## Finding the share of Sn replaced by C that gives Si3Sn (P3m1) a target lattice parameter a

The aim is to find the share of Sn replaced by C at which Si3Sn (P3m1) has a lattice parameter a of 4.055 Å (tolerance 0.030 Å). Calculations were run with PET-OMat-S in UPET 0.3.1. The available settings are limited to 0, 25, 75 and 100 %.

At 75 %, the starting point, the result is 3.630 Å.

As the result falls short of the target and one run cannot indicate the way to go, a further calculation is done at 100 %, with a result of 3.389 Å.

A straight line through the last two runs reaches the target at about 31 %. The nearest available setting is 25 %, which gives 3.913 Å.

The last two runs, joined by a straight line, point to about 5 %. Taking the nearest available setting, 0 %, gives 4.062 Å.

At 0 %, with 4.062 Å, the target of 4.055 Å is met. The search took four runs.

All of the runs described above are given in the following table, in the order in which they were made.

```
share replaced (%)	a (Å)
75	3.630
100	3.389
25	3.913
0	4.062
```